Using HSE06@PBE in GPAW, I searched for the pressure at which CaMgSO (R3m) has a band gap of 3.482 eV, to within 0.010 eV. Before these calculations I relaxed the structures with PBEsol. The available runs cover 0, 2.5, 5 and 7.5 GPa and nothing in between.

I start at 2.5 GPa and get 3.359 eV. The result lies below the target. I do not yet know which way to go, so I try 7.5 GPa, which gives 3.485 eV.

This result meets the target within the tolerance, and two runs were enough. Between the runs, the interpolated setting for exactly 3.482 eV is about 7.38 GPa.